We ask at which pressure the lattice parameter b of Sr2InCu3O7 (Pmmm) reaches 3.8088 Å, within 0.0020 Å, and answer with r2SCAN calculations in the unnamed plane-wave code. Runs are available at 0, 2, 4 and 8 GPa and at no other setting.

We start at 0 GPa and obtain 3.8303 Å. The value so far is too high. Since pressure usually shortens the lattice parameters, the search moves to 2 GPa, which gives 3.8188 Å. Drawing a straight line through the last two results places the target near 3.7 GPa. We take 4 GPa, the nearest setting we can use, and obtain 3.8078 Å. That meets the target of 3.8088 Å within the tolerance, and the search stops after three runs.